This part of the work searches over share of Sc replaced by Al for ScN (rock salt) until its band gap matches 5.44 eV to within 0.30 eV, using r2SCAN calculations in VASP. Runs are only possible at 0, 25, 50, 75 and 100 %.

At 25 %, the starting point, the result is 0.81 eV.
Too low so far. To see which way the value moves, we ran a second point at 0 % and got 0.34 eV.
The value moved away from the target, so the next run is on the other side, at 50 %, giving 1.14 eV.
Since the last step was in the right direction but too short, we pushed on to 100 %, which gives 5.56 eV.
This meets the target of 5.44 eV within the tolerance, and the search is finished.

All runs from this round are collected below, oldest first.

```
share replaced (%)  band gap (eV)
25                           0.81
0                            0.34
50                           1.14
100                          5.56
```